It is to be determined at which share of In replaced by Al a lattice parameter a of 4.6675 Å ± 0.0030 Å is obtained for SrZrIn6 (P4/mmm). PBE calculations are run in VASP 6.6.1 for this. The runs are restricted to 0, 4.17, 8.33 and 16.67 %.

A first run at 16.67 % gives 4.6096 Å. Too low a value was returned by the first run, made at an extreme setting. This left settings on a single side, of which 4.17 % was taken next. It gave 4.6486 Å. Since the last step was in the right direction but too small, 0 % is calculated next, yielding 4.6678 Å. The target of 4.6675 Å is reached within the tolerance. No further settings were tried.